## Locating a wanted transverse speed of sound among crystals of space group Cc

The task is to find, among 12 crystals of space group Cc, the one with a transverse speed of sound of 2.801 km/s within 0.050 km/s. Calculations with MACE-MPA-0 in MACE 0.3.16 treat the candidates one by one. Each candidate already has a calculated mean nearest-neighbour distance from earlier work, listed here:

| candidate | mean nearest-neighbour distance (Å) |
|---|---|
| Na4GeO3 | 2.098 |
| AlInO3 | 1.840 |
| Ni3PdGe4 | 2.399 |
| ZrTiN2O | 1.973 |
| Mg2SiSnO6 | 1.840 |
| Si3Sn3N8 | 1.816 |
| Ge2PNO | 1.927 |
| SiSnN2O | 1.750 |
| NiPd3Ge4 | 2.476 |
| YMg2NbO6 | 1.987 |
| CuAgAsS3 | 2.319 |
| ZrSiN2O | 1.738 |

Earlier results for crystals of space group Cc show that those with a larger mean nearest-neighbour distance mostly have a lower transverse speed of sound. This guides the choice of candidates.

The first result, for CuAgAsS3, is 1.826 km/s. The result falls short of the target. The search moves to a smaller mean nearest-neighbour distance and takes Ge2PNO (1.927 Å), which gives 2.789 km/s. The crystal therefore fits the target, which ends the search.